This workflow searches 15 crystals of space group Cmcm for a heat capacity at 300 K of 22.29 J/(K·mol of atoms), accepting results within 0.20 J/(K·mol of atoms). Each candidate is calculated in turn with PET-OMAD-S in UPET.

Each candidate's volume per atom has already been calculated. The values are summarised in the table below.

| candidate | volume per atom (Å³) |
|---|---|
| AlMoB | 11.46 |
| ScSi | 17.62 |
| TiSi2 | 13.91 |
| BaPb | 40.17 |
| SrCaZnN2 | 17.14 |
| ZrSi | 17.28 |
| SrSn | 33.53 |
| YGa | 23.13 |
| HfSi2 | 15.91 |
| BaSn | 38.18 |
| Al2Cu | 14.14 |
| NbB | 11.24 |
| CaSn | 29.30 |
| K2AgP | 27.27 |
| Mg2Cd | 20.88 |

In earlier results for crystals of space group Cmcm, crystals whose volume per atom is larger mostly have a heat capacity at 300 K that is higher as well. This trend steers the search.

For the first candidate, CaSn, the result is 24.77 J/(K·mol of atoms).

Since the value is too high, ZrSi is tried next because of its smaller volume per atom of 17.28 Å³. Its result is 22.26 J/(K·mol of atoms).

As this falls within the tolerance, the search ends with this crystal after two runs.